I searched for the strain along [11-20] under uniaxial stress that gives ZrHfNi6 (P-6m2) a density of 9.85 g/cm³, accepting a deviation of 0.01 g/cm³. All runs used PET-OMat-S with UPET 0.3.1. Runs are possible at 0, +1, +2 and +3 % and at no other settings.

At 0 %, the calculation gives 9.97 g/cm³. At this point the result is too high. It is known that stretching a crystal usually lowers its density, so the search moves to +2 %. This gives 9.89 g/cm³. A straight line through the last two runs reaches the target at about +3.0 %. The nearest available setting is +3 %, which gave 9.85 g/cm³. The result is within the tolerance, which ends the search after three runs.

For reference, the table below lists all runs described above, in the order in which they were made.

| strain (%) | density (g/cm³) |
|---|---|
| 0 | 9.97 |
| 2 | 9.89 |
| 3 | 9.85 |